The aim of this part was to find the pressure at which the mean nearest-neighbour distance of BaSnO3 (cubic perovskite) reached 2.19 Å, within 0.01 Å. To answer this, calculations were run with rigid-ion Morse in LAMMPS. Runs were possible only at the settings 0, 5, 10 and 20 GPa, so the calculations were limited to these values.

A first run was made at 0 GPa. It gave 2.23 Å. At this point the value was too high. From physics, pressure usually brings the atoms closer together. Following this, 5 GPa was run next and gave 2.21 Å. A linear estimate based on the last two runs gave about 10.0 GPa. The run at the nearest available setting, 10 GPa, gave 2.19 Å. This met the target of 2.19 Å within the tolerance, so the search was complete.